**Which of the crystals that contain arsenic has the required formation energy**

Among 14 crystals that contain arsenic, we seek one whose formation energy is -0.537 eV/atom, to within 0.060 eV/atom. Each candidate is calculated in turn with PBE+U, using VASP.

The known values of the mean atomic mass for the candidates are given in the following table.

| candidate | mean atomic mass (u) |
|---|---|
| Ca2CrAs2O9 (P2_1/m) | 30.4 |
| Mg2MnAs2O9 (I4cm) | 28.4 |
| LiVAsO4 (Cmcm) | 28.1 |
| GdCo5As2P (Cmcm) | 70.3 |
| Mn3NiAs2O9 (C2) | 34.5 |
| Ti2NiAs2O10 (P2_1/c) | 31.0 |
| Ca2CoAs2O8 (C2/m) | 32.1 |
| Li5Ni3As4O16 (Pm) | 27.4 |
| Mn2CrAs2O9 (Iba2) | 32.6 |
| Eu2AuAsP (Cmc2_1) | 121.4 |
| Y2CoAsO7 (Imma) | 38.5 |
| FeNi2As2O9 (P1) | 33.4 |
| NiCuAsO4 (P2_1/c) | 37.3 |
| FeNi2As2O8 (Cmce) | 34.7 |

Since earlier results for crystals that contain arsenic show that a higher mean atomic mass mostly accompanies a higher formation energy, we let the mean atomic mass guide the choice. Starting with NiCuAsO4, we obtain -1.293 eV/atom. As the result is too low, we proceed to GdCo5As2P, whose mean atomic mass of 70.3 u is higher. The calculation gives -0.529 eV/atom. This crystal is therefore the one sought, and the search ends here.